Search over biaxial strain in the (110) plane for GaCuS2 (I-42d). Goal: density 4.67 g/cm³ ± 0.01 g/cm³. Each run uses PBEsol in Quantum ESPRESSO. Runs are available only at -3.6, -2.4, -1.2 and 0 %.

Run 1 at 0 % yields 4.50 g/cm³. Stretching a crystal usually lowers its density. With the value too low, the next run uses −2.4 % and gives 4.63 g/cm³. A straight line through the last two runs reaches the target at about −3.1 %. The nearest available setting, −3.6 %, gives 4.69 g/cm³. The search ends without a match. Settings −3.6 % and −2.4 % are adjacent and bracket the target of 4.67 g/cm³. Neither result is within tolerance. Closest: −3.6 %, with 4.69 g/cm³. A straight line between them gives about −3.2 %.

Complete run log, in sequence:

```
strain (%)  density (g/cm³)
0                      4.50
−2.4                   4.63
−3.6                   4.69
```